Problem: determine the pressure that gives Cs2NaYCl6 (Fm-3m) a lattice parameter a of 10.508 Å ± 0.010 Å. Method: PET-OMAD-S, as run in UPET. The setting can take only the values 0, 0.5, 1 and 1.5 GPa, and each run uses one of these.

The search starts at 1.5 GPa. The result there is 10.441 Å. The current value is too low, and pressure usually shortens the lattice parameters. Accordingly, 0.5 GPa is chosen next. It gives 10.577 Å. The last two results, joined by a straight line, meet the target at about 1.01 GPa. At 1 GPa, the available setting closest to this, the result is 10.504 Å. The target is reached within the tolerance after three runs, and the search ends here.